## Target volume per atom for Si6GeSn (R3m): search over the pressure

Calculations with PET-MAD-S 1.6 in UPET 0.3.1 are used to find at which pressure the volume per atom of Si6GeSn (R3m) comes to 21.55 Å³, within 0.04 Å³. The choice of setting is limited to 0, 1, 2 and 3 GPa.

We start at 0 GPa. The result is 22.09 Å³. The current result is too high. It is known that pressure lowers the volume per atom. This points to 1 GPa, which gives 21.81 Å³.

A straight line through the last two runs reaches the target at about 1.9 GPa. The nearest available setting is 2 GPa. It gives 21.55 Å³. That is close enough to 21.55 Å³. No further runs are needed.